Selection among crystals that contain vanadium by shear modulus

Among 11 crystals that contain vanadium, one with a shear modulus of 43.1 GPa to within 4.0 GPa is sought. Candidates are calculated one after another, using MACE-MPA-0 in MACE. The formation energy of each candidate is known from earlier calculations and is listed below.

| candidate | structure | formation energy (eV/atom) |
|---|---|---|
| ZrV2Si6 | C222 | -0.429 |
| VCrP2 | Imm2 | -0.624 |
| TaVB2 | P-6m2 | 0.070 |
| HfV2CN2 | P3m1 | -1.024 |
| VCrNi8 | P4/m | -0.096 |
| Ti2NbVN4 | C2/m | -1.379 |
| Hf4TaNb2VN8 | Fmm2 | -1.420 |
| Hf2V2N3 | R3m | -1.252 |
| Hf2V2WC5 | R-3m | -0.518 |
| V3Co2RuSi3 | Imm2 | -0.170 |
| HfV5CN5 | P3m1 | -0.875 |

Among crystals that contain vanadium, a higher formation energy has in earlier results mostly gone with a lower shear modulus, and the choice is made accordingly.

1. The first calculation, for HfV5CN5, gives 114.5 GPa.
2. The result is too high. The next candidate therefore has a higher formation energy: TaVB2, at 0.070 eV/atom, which gives 42.5 GPa.

This lies within the tolerance, which identifies this crystal as the one sought.